## Search over biaxial strain in the (110) plane for a target volume per atom of Hf2N (rutile)

The question addressed was at what biaxial strain in the (110) plane the volume per atom of Hf2N (rutile) would be 15.305 Å³, with a tolerance of 0.050 Å³. It was answered by a series of PBEsol calculations in VASP 6.6.1. The calculations were restricted to -2.4, -1.2, 0, +1.2 and +2.4 %, and no other settings were available.

The search began at 0 %, where the result was 15.013 Å³. The current value was too low, and because stretching a crystal usually gives it more volume, the search turned to the side this implied. At +1.2 % the result was 15.271 Å³. The value was within the tolerance, so the search concluded after two runs.